## Which of the crystals of space group P-42m has the band gap I need

Goal: find which of 8 crystals of space group P-42m comes to a band gap of 2.559 eV, within 0.060 eV. I ran HSEsol in VASP, one candidate after another. The crystal structures were relaxed with PBE before these calculations.

Known mean atomic mass of the candidates:

```
candidate  mean atomic mass (u)
CaZnCd2O4                    49
Y2GaInN4                     52
Sc2GaInN4                    41
GaInB2N4                     33
ZrTiGe2O8                    34
ZrHf2TiO8                    52
Al2GaInN4                    37
Ga4Sb2AsP                    79
```

In earlier results for crystals of space group P-42m, the band gap is mostly smaller when the mean atomic mass is higher. This trend guides the choice.

First candidate: CaZnCd2O4, with 2.119 eV. Below the target, so I went to a lower mean atomic mass. Sc2GaInN4 (41 u) gives 2.563 eV. This is the crystal I was looking for, so the search ends here.